The aim is a density of 3.684 g/cm³ (tolerance 0.010 g/cm³) for Si5Ge3 (P-43m), to be reached by varying the biaxial strain in the (110) plane. Calculations use PBEsol in VASP. Only the settings -3, -2, -1 and 0 % are admissible for the calculations.

We start at 0 % and obtain 3.553 g/cm³. The value obtained so far is too low. It is known that stretching a crystal usually lowers its density, so the search moves to −2 % and obtains 3.659 g/cm³.

The step was too small, though correctly directed. The next run, at −3 %, gives 3.708 g/cm³. No available setting meets the tolerance. The target 3.684 g/cm³ falls between the results for −3 % and −2 %, of which −3 % comes closest at 3.708 g/cm³, and a straight line between them reaches the target near −2.5 %.